Which of 10 films with (11-20) faces that contain sulfur has an ionisation energy of 6.05 eV, within 0.07 eV? The ionisation energy is calculated for one candidate at a time with PBEsol in GPAW 26.7.0. The mean nearest-neighbour distance of each candidate, known from earlier calculations, is listed below.

| candidate | crystal structure | film | mean nearest-neighbour distance (Å) |
|---|---|---|---|
| ZnCdSeS(11-20) | P3m1 | 4.0 Å | 2.3318 |
| LiAlS2(11-20) | P3m1 | 9.4 Å | 2.2343 |
| GeS(11-20) | R3m | 11.3 Å | 2.4451 |
| Ge2SnS3(11-20) | P3m1 | 5.8 Å | 2.4050 |
| CdHgS2(11-20) | P3m1 | 4.1 Å | 2.4414 |
| BaCa2S3(11-20) | P-3m1 | 8.3 Å | 2.7700 |
| GaCuTeS(11-20) | R3m | 7.9 Å | 2.3253 |
| Cd2TeS(11-20) | R3m | 6.5 Å | 2.5467 |
| CrCdTeS(11-20) | P3m1 | 3.8 Å | 2.5291 |
| Cd2SeS(11-20) | R3m | 8.4 Å | 2.5011 |

Candidates are selected according to a trend among films with (11-20) faces that contain sulfur: earlier results show that a larger mean nearest-neighbour distance mostly goes with a lower ionisation energy.

Calculation begins with GaCuTeS(11-20), whose ionisation energy is 4.85 eV. To raise the result, LiAlS2(11-20), with a smaller mean nearest-neighbour distance of 2.2343 Å, is calculated next: 6.00 eV. The search ends here, as this crystal fulfils the requirement.